Among 11 crystals of three elements, I look for one with an effective hole mass of 1.294 mₑ, allowing 0.040 mₑ either way. Each candidate is calculated separately with LDA in CP2K 2026.2. Before these calculations, I relaxed the crystal structures with rev-vdW-DF2. The following table lists the band gap for every candidate, as known from earlier calculations.

| candidate | structure | band gap (eV) |
|---|---|---|
| Al3B5As8 | Pmm2 | 0.6 |
| Sc2Ge2Te5 | P-3m1 | 0.6 |
| CdSnO2 | Aem2 | 0.9 |
| ZnGeO2 | C2/m | 0.8 |
| AlBN2 | Pmm2 | 2.7 |
| B2SbN3 | P-3m1 | 0.4 |
| MnBi2S4 | R-3m | 0.7 |
| Mo4Te7Se | Pm | 0.6 |
| GeSn3O4 | Cm | 1.3 |
| GeSnO2 | Aem2 | 1.4 |
| Al3B5P8 | Pmm2 | 0.6 |

Within crystals of three elements, the earlier data show that a larger band gap usually means a larger effective hole mass. This guides which crystal I look at next.

The first candidate is ZnGeO2. Its effective hole mass comes out as 0.822 mₑ. That is too low, so I turn to a crystal with a larger band gap: GeSnO2, whose band gap is 1.4 eV. It gives 1.050 mₑ. Since the value is too low, I choose a crystal with a larger band gap, namely AlBN2 at 2.7 eV. Its result is 1.679 mₑ. Here the search comes to an end with no crystal found. Everything I have computed, read together with the rule I followed, points to a band gap between 1.4 eV and 2.7 eV. None of the candidates I have left untried lies there. The closest value came from GeSnO2, with 1.050 mₑ.